### Finding the strain along [11-20] under uniaxial stress that gives LiNbO3 (R3c) a target volume per atom

We look for the strain along [11-20] under uniaxial stress at which LiNbO3 (R3c) has a volume per atom of 10.812 Å³, within 0.004 Å³, using PBE calculations in VASP. Calculations are available only at the following settings: -1.5, -1, -0.5 and 0 %.

The search begins at 0 %, with a result of 10.870 Å³. So far the result is too high. It is known that stretching a crystal usually gives it more volume. The search therefore continues with -1 % and obtains 10.814 Å³. With this value inside the tolerance, no further runs are needed.